### Matching a target maximum zone-centre phonon frequency without LO shift among crystals that contain indium

This search uses PBE in VASP to calculate the maximum zone-centre phonon frequency without LO shift of 13 crystals that contain indium, one at a time, until one comes to 130.5 cm⁻¹ within 30.0 cm⁻¹.

Each candidate's volume per atom is available from earlier work, summarised here:

```
candidate      structure  volume per atom (Å³)
Mg2InAu             Pmm2                21.129
CsHf2InO6         P4/mmm                14.274
GaIn4As5            Imm2                28.393
Cs2InAgBr6         Fm-3m                35.236
Al2GaInO6          P-6m2                11.235
Ga2In3As4P           R3m                26.656
LiInO2              R-3m                11.306
AlInAs2              R3m                26.425
In3As2P             P3m1                28.555
Al2GaInSb4         P-4m2                31.629
In2SbP              R-3m                25.057
In3I2Br            P-6m2                41.637
GaInPt      half-Heusler                20.528
```

Earlier results for crystals that contain indium show that those with a larger volume per atom mostly have a lower maximum zone-centre phonon frequency without LO shift, which helps guide the choice. For the first candidate, AlInAs2, the calculated maximum zone-centre phonon frequency without LO shift is 338.1 cm⁻¹. That is too high, so a crystal with a larger volume per atom is next: Cs2InAgBr6, whose volume per atom is 35.236 Å³. It gives 156.5 cm⁻¹. This crystal meets the target, so the search is done.